This section finds, by PBEsol calculations in VASP 6.6.1, the thickness of a film with (110) faces at which the band gap of MgVO3 (Cmcm) comes within 0.002 eV of 0.427 eV. Calculations are available only at 4.7, 9.3, 14 and 18.6 Å.

The first run, at 4.7 Å, gives 1.153 eV. The value from the first run, taken at the outermost setting, was too high. This left one side of the range open, and 9.3 Å was tried next, with the result 0.447 eV. Since the change was in the right sense but too small, 14 Å is tried next, giving 0.431 eV. The value moved toward the target without reaching it, so the setting is taken further, to 18.6 Å. Result: 0.427 eV. The deviation from the target 0.427 eV is within the tolerance, so the search stops here.